Searching crystals of space group P-43m that contain phosphorus for one with the wanted volume per atom

Here is how I searched 9 crystals of space group P-43m that contain phosphorus for a volume per atom of 24.6 Å³, to within 0.6 Å³. Each candidate was calculated separately with SevenNet-l3i5 in SevenNet. Here are the candidates with their mean atomic mass, which I had beforehand:

```
candidate  mean atomic mass (u)
Ga4Sb3P                      84
Al3GaP4                      34
AlIn3P4                      62
B4PN3                        15
In4P3N                       71
Al4P3N                       27
B4P3N                        19
Ga4As3P                      67
Ga4AsP3                      56
```

Earlier results for crystals of space group P-43m that contain phosphorus show that those with a higher mean atomic mass mostly have a larger volume per atom, so I used that to guide my choice. The first crystal I calculated was Al3GaP4, which gave 20.8 Å³. That was too low. I tried AlIn3P4 next, with a mean atomic mass of 62 u, which is higher, and found 25.0 Å³. So this one fits, and I did not need to look further.